The target is a minimum direct gap of 3.27 eV, within 0.10 eV. The candidates are 8 crystals that contain gallium. Each is calculated in turn with PBE in CP2K. Earlier calculations give the mean nearest-neighbour distance of each candidate. The table lists these values.

| candidate | structure | mean nearest-neighbour distance (Å) |
|---|---|---|
| Y2AlGa2InN6 | P1 | 2.012 |
| LiGaS2 | R3m | 2.437 |
| AlGa2As3 | Imm2 | 2.489 |
| Al2GaAs2P | I-4m2 | 2.443 |
| Sc2GaN3 | P-3m1 | 2.210 |
| Sc2GaN3 | I4/mmm | 2.177 |
| LiGaO2 | I4_1/amd | 1.996 |
| ScGaBi2O6 | R3 | 2.081 |

For crystals that contain gallium, mean nearest-neighbour distances and minimum direct gaps mostly move in opposite directions in earlier results. So a larger mean nearest-neighbour distance points to a smaller minimum direct gap. The choice follows this rule.

1. The first calculation is for Sc2GaN3 (I4/mmm). It yields 0.53 eV.
2. The value falls short of the target. We pick a smaller mean nearest-neighbour distance. LiGaO2 has 1.996 Å and yields 3.27 eV.

This crystal is the one we were looking for. The search ends.